The question is at what thickness of a film with (111) faces the band gap of SrCl2 (fluorite) equals 5.326 eV, give or take 0.008 eV. Each run is a PW91 calculation in FLEUR MaX-R8.1. Relaxation of the structures was done separately, with PBEsol. The available settings are 4, 8, 12 and 16 Å, and no others.

The search begins at 8 Å, with a result of 5.295 eV.
That is too low. One run alone does not tell which way to go, so the next is at 12 Å. It gives 5.327 eV.
That matches 5.326 eV within the tolerance, so no more runs are needed.